Finding the share of Ni replaced by Pt at which FeNi (R-3m) attains a chosen lattice parameter a

This section concerns the share of Ni replaced by Pt needed for the lattice parameter a of FeNi (R-3m) to reach 4.73 Å, within a tolerance of 0.02 Å. I ran PET-OMat-S calculations in UPET at successive settings. Calculations can be carried out only at the following settings: 0, 33.3, 66.7 and 100 %.

The initial calculation at 33.3 % resulted in 4.46 Å. The result is too low, but one point cannot show the direction of change, so I added a run at 100 %. This gave 4.72 Å. This lies within the tolerance around the target of 4.73 Å, so I ended the search after two runs.